Electron affinity among films with (100) faces

The target is an electron affinity of 3.9 eV, within 0.2 eV, among 9 films with (100) faces. Each candidate is calculated in turn with optB88-vdW, using SIESTA. The crystal structures had been relaxed with PBE before these calculations.

Each candidate's band gap, taken from earlier calculations, is shown in the following table.

| candidate | crystal structure | film | band gap (eV) |
|---|---|---|---|
| NbVO4(100) | Imm2 | 4.0 Å | 0.3 |
| In2SbAs(100) | P-4m2 | 11.4 Å | 0.4 |
| BaLaGaO4(100) | I4mm | 7.9 Å | 2.0 |
| SrCaH4(100) | Pmn2_1 | 7.5 Å | 3.3 |
| SiGeO4(100) | Cmmm | 12.3 Å | 2.3 |
| HfO2(100) | P4_2/nmc | 9.0 Å | 3.1 |
| Cd5TeSe4(100) | I-4m2 | 4.5 Å | 1.8 |
| Si2CN4(100) | Aea2 | 13.8 Å | 3.7 |
| HfGeO4(100) | Cmmm | 9.8 Å | 0.4 |

Among films with (100) faces, a larger band gap has mostly gone with a smaller electron affinity in earlier results, and the search uses this to choose.

Starting with Si2CN4(100) gives 3.1 eV. Since the result falls short of the target, HfO2(100) follows, its band gap being smaller at 3.1 eV. The result is 2.1 eV. The result for HfO2(100) moved away from the target, against the rule of thumb, so the band gap is not all that counts. With the result too low, Cd5TeSe4(100) is chosen for its smaller band gap of 1.8 eV. It returns 3.8 eV. The search ends here, since this crystal meets the target of 3.9 eV.